### Finding the biaxial strain in the (0001) plane at which Mg2AsCl (P3m1) reaches a target volume per atom

We look for the biaxial strain in the (0001) plane at which Mg2AsCl (P3m1) has a volume per atom of 22.69 Å³. A difference of 0.08 Å³ is allowed. The runs use PBEsol in VASP. The available settings are -2.4, -1.2, 0, +1.2 and +2.4 %. Runs at any other setting are not possible.

The first setting is 0 %. It gives 22.86 Å³. From physics we know that stretching a crystal usually gives it more volume. The current value is too high, so we move to -2.4 %. The result is 22.05 Å³. The target lies between the results at -2.4 % and 0 %. So we try -1.2 %, which lies between them. It gives 22.46 Å³. No setting meets the target. The target of 22.69 Å³ lies between the results for -1.2 % and 0 %, which are neighbours. Neither result is within the tolerance. The closest is 0 %, with 22.86 Å³. A straight line between the two results reaches 22.69 Å³ at about -0.5 %.

The table below lists all runs in the order they were made.

```
strain (%)  volume per atom (Å³)
0                          22.86
-2.4                       22.05
-1.2                       22.46
```